The target here is a volume per atom of 17.622 Å³ for InAg6Si (P4/mmm), accepted within 0.007 Å³. Runs at different values of the biaxial strain in the (001) plane are calculated with r2SCAN in VASP 6.6.1 until one meets it. The set of settings for which runs can be carried out is fixed to 0, +0.5, +1 and +1.5 %.

The first run, at +0.5 %, gives 17.566 Å³. So far the value is too low. It is known that stretching a crystal usually gives it more volume, and this points to +1.5 % as the next setting. The run there returns 17.654 Å³. A linear estimate from the last two results places the target near +1.14 %. The next run is therefore at +1 %, the closest setting available, and it gives 17.619 Å³. This result is within the tolerance, so the search ends here.